**Search among crystals of space group Imm2 for a given volume per atom**

Sought: which of 10 crystals of space group Imm2 has a volume per atom of 26.51 Å³, within 0.50 Å³. The volume per atom is calculated with LDA in CP2K 2026.2, one candidate at a time. The candidates, with their known mean atomic mass:

\begin{tabular}{lr}
\hline
candidate & mean atomic mass (u) \\
\hline
Al3SbAs2 & 59 \\
Si4GeC & 33 \\
VMo3S8 & 50 \\
Mg4Cd3O7 & 39 \\
Si7Ge3C4 & 33 \\
InB3N4 & 25 \\
Zn2CdS3 & 57 \\
AlGa2Sb3 & 89 \\
GaIn2SbP2 & 81 \\
Mo2Se3S & 77 \\
\hline
\end{tabular}

Previous results for crystals of space group Imm2 indicate that a higher mean atomic mass mostly comes with a larger volume per atom. Candidates were chosen with this in mind.

1. The first candidate is VMo3S8, with a volume per atom of 16.59 Å³.
2. The result is too low, so a crystal with a higher mean atomic mass is taken next: AlGa2Sb3, with 89 u. It gives 27.99 Å³.
3. From a straight line through the two latest results, a mean atomic mass of about 84 u is expected to meet the target. GaIn2SbP2, with 81 u, is nearest among the remaining ones. Result: 25.67 Å³.

Result of the search: no match. The mean atomic mass of the wanted crystal is bounded by the results so far and by the search rule to the range from 81 u to 89 u. The untried candidates include no crystal in this range. The closest value, 25.67 Å³, was obtained for GaIn2SbP2.